**Search for the biaxial strain in the (0001) plane that gives Si2Ge3 (R-3m) a target strain normal to the plane**

At which biaxial strain in the (0001) plane does Si2Ge3 (R-3m) have a strain normal to the plane of 1.0 %? A deviation of up to 0.1 % is accepted. The search uses r2SCAN calculations run in VASP. Calculations can be performed at -2.4, -1.2, +1.2 and +2.4 % and at no other setting.

The first run is made at +2.4 %. It gives -0.8 %. Status: the value is too low. Known relation: a crystal that is stretched in a plane usually gets thinner across it. Next setting: +1.2 %. Result: -0.4 %. A linear estimate from the last two runs gives about -3.0 %. The closest setting available is -2.4 %. The run there gives 0.9 %. The target of 1.0 % is met within the tolerance. The search stops here.